You want to know which of 16 crystals that contain silicon comes to a minimum direct gap of 5.273 eV, give or take 0.200 eV. I work through them one at a time with r2SCAN in GPAW 26.7.0. We already have the formation energy for every candidate from earlier calculations. They are:

| candidate | formation energy (eV/atom) |
|---|---|
| SiGe4Sn (I-4m2) | 0.05 |
| Si3Ge (R3m) | 0.01 |
| Si4Ge5Sn (Cm) | 0.05 |
| SiGeAs2O (P2_1) | −0.57 |
| Si7Ge (C2/m) | 0.01 |
| HfSiO4 (P-6m2) | −3.16 |
| Si3Ge12Sn (Pm) | 0.03 |
| Si3Sn (P2/m) | 0.12 |
| Si14GeSn (P-42m) | 0.04 |
| HfSi3O8 (Fmm2) | −3.02 |
| Si5Ge (Imm2) | 0.01 |
| ZrSiC2 (Pm) | −0.23 |
| Si5Ge6Pb (Cm) | 0.10 |
| Si2GeC5 (Cm) | 0.25 |
| ZrSi3O8 (Fmm2) | −3.02 |
| Sc2Si2O7 (Fd-3m) | −3.34 |

The choice follows a trend from earlier results for crystals that contain silicon: a higher formation energy mostly comes with a smaller minimum direct gap.

Si7Ge goes first, at 0.823 eV. The result falls short, so a crystal with a lower formation energy comes next. For HfSiO4 (−3.16 eV/atom) I get 5.356 eV. This meets the target 5.273 eV within the tolerance, and the search ends with this crystal.